### Setting the band gap of Si2N2O (Cmc2_1) by adjusting the share of Si replaced by Ge

Problem: at which share of Si replaced by Ge does the band gap of Si2N2O (Cmc2_1) reach 3.650 eV, within 0.100 eV? I answer this with PBE+D3 calculations in GPAW 26.7.0. All structures were first relaxed with PBE, and I used them as they were. Runs are only possible at 0, 25, 50, 75 and 100 %.

My first calculation is at 25 %, and the result is 4.098 eV. The value is above the target. To learn which direction lowers it, I run a second point at 0 % and get 5.041 eV. That moved away from the target. I turn back and run at 75 %, which gives 3.063 eV. I draw a straight line through the last two results. It meets the target near 53 %, so I run at 50 %, the closest setting, and get 3.609 eV. With this I have met the target of 3.650 eV after four runs.